A target effective electron mass among crystals of three elements

Which of 12 crystals of three elements has an effective electron mass of 1.010 mₑ, within 0.030 mₑ? We compute the effective electron mass one candidate at a time with mBJ in VASP. Prior to these runs, each structure was relaxed with PBEsol. The table lists the minimum direct gap of each candidate, taken from earlier calculations.

<table>
<tr><th>candidate</th><th>minimum direct gap (eV)</th></tr>
<tr><td>Al3GaSb4 (P3m1)</td><td>1.05</td></tr>
<tr><td>AlInS3 (R3c)</td><td>2.87</td></tr>
<tr><td>BaIF (P4/nmm)</td><td>4.90</td></tr>
<tr><td>ZnHgSe2 (P3m1)</td><td>1.01</td></tr>
<tr><td>Al3InO6 (R-3)</td><td>5.58</td></tr>
<tr><td>Sr2SnS4 (Ama2)</td><td>3.47</td></tr>
<tr><td>Rb3Ca2Cl7 (I4/mmm)</td><td>6.84</td></tr>
<tr><td>SnSiO4 (F-43m)</td><td>5.16</td></tr>
<tr><td>MgZnTe2 (P-4m2)</td><td>2.69</td></tr>
<tr><td>Ga2InN3 (P3m1)</td><td>1.52</td></tr>
<tr><td>AlInSe3 (R-3c)</td><td>0.71</td></tr>
<tr><td>MgIn2S4 (spinel)</td><td>3.01</td></tr>
</table>

Among crystals of three elements, a larger minimum direct gap has mostly gone with a larger effective electron mass in earlier results. The choice follows this.

The search begins with Al3GaSb4, at 0.120 mₑ. Too low. Next is Rb3Ca2Cl7, with the larger minimum direct gap of 6.84 eV, giving 1.003 mₑ. That matches 1.010 mₑ within tolerance, and this crystal is the one looked for, found after two runs.